**Matching a set minimum direct gap across crystals of space group P4/nmm**

This entry searches 11 crystals of space group P4/nmm for a minimum direct gap of 2.39 eV. A deviation of 0.10 eV is accepted. Each candidate is calculated in turn with HSE06 in VASP. Relaxation of the structures was done separately, with r2SCAN+rVV10. The following table lists each candidate with its mean atomic mass.

```
candidate  mean atomic mass (u)
SrO                       51.81
BaO                       76.66
Cd2SeS                    83.96
SnPbF4                    66.98
AgPbBrO                  102.74
ZnSe                      72.18
GeO                       44.31
PbSe                     143.09
PbIF                     117.70
PbO                      111.60
PbS                      119.63
```

Among crystals of space group P4/nmm, a higher mean atomic mass mostly goes with a smaller minimum direct gap. This rule comes from earlier results. It is used to pick the next candidate.

1. The calculation for SrO comes first. Its minimum direct gap is 5.03 eV.
2. The value is too high. The search moves to a higher mean atomic mass. For PbO, with 111.60 u, the result is 3.26 eV.
3. The last two results, joined by a straight line, suggest a mean atomic mass of about 140.99 u. Among those left, PbSe (143.09 u) is closest, and it gives 1.12 eV.
4. The linear estimate from the last two results is a mean atomic mass of roughly 124.40 u. PbS, with 119.63 u, is the closest of those left, and its result is 1.41 eV.
5. The result falls short. Next comes PbIF, with a lower mean atomic mass of 117.70 u. The calculation gives 2.61 eV.

No match was found. For the wanted crystal, the mean atomic mass should lie between 117.70 u and 119.63 u. This follows from the results so far and from the rule that guided the search. No candidate left untried falls between these values. The result nearest to this range was that of PbIF, at 2.61 eV.